Finding the pressure that gives HfN (rock salt) the volume per atom we want

You wanted to know at which pressure HfN (rock salt) has a volume per atom of 10.94 Å³, to within 0.03 Å³. I ran LDA in VASP at several settings to find out. The setup allows runs at 0, 5, 10 and 20 GPa, but not at any other setting.

The first run, at 0 GPa, gave 11.12 Å³. With the current value too high, and given that pressure lowers the volume per atom, the sensible next step was 10 GPa. It produced 10.79 Å³. The last two runs, joined by a straight line, point to roughly 5.5 GPa. I used 5 GPa, the closest available, and it gave 10.95 Å³. Since that falls inside the tolerance, no further runs were needed. In total it took three runs.